Goal: the pressure where FeS2 (Pnnm)'s lattice parameter b comes to 5.24 Å, within 0.01 Å. Calculations are done with PBEsol in SIESTA 5.4.2. We can run the calculation at 0, 5, 10 and 15 GPa only.

Start at 0 GPa. The result is 5.36 Å. The value so far is too high. We know that pressure usually shortens the lattice parameters. So the next setting is 10 GPa. It gives 5.27 Å.

The last two runs give a straight line. It reaches the target at about 13.3 GPa. We run at 15 GPa, the nearest setting, and get 5.24 Å. The result is close enough to 5.24 Å. The search ends after three runs.